### Searching crystals that contain titanium for a given transverse speed of sound

Here's a search through 10 crystals that contain titanium for a transverse speed of sound of 2.914 km/s (tolerance 0.050 km/s). Each transverse speed of sound is a SevenNet-l3i5 calculation in SevenNet, done one candidate at a time. These are the candidates, along with their mean atomic mass, which is already known:

| candidate | structure | mean atomic mass (u) |
|---|---|---|
| Ti2SiGeO8 | Immm | 27 |
| HfTiCd2O6 | R3 | 55 |
| TiSiO4 | F-43m | 23 |
| HfTi3Si8 | C222 | 46 |
| TiV3Co3PdSi4 | Pm | 50 |
| YTiTa2O8 | C2 | 52 |
| Li4ZrTiO6 | C2 | 22 |
| Ti3GaN2 | P6_3/mmc | 40 |
| SrEuTi2O6 | Fm-3m | 43 |
| ZrTiSi3Ge | C2 | 49 |

Earlier results for crystals that contain titanium show that a higher mean atomic mass mostly goes with a lower transverse speed of sound, so that's a useful guide for picking the next candidate.

I started with SrEuTi2O6, which gives 4.071 km/s. Too high. Moving to a higher mean atomic mass, the next candidate is HfTiCd2O6 (55 u), which gives 2.942 km/s. It's within the tolerance, so this is the one. Total: two runs.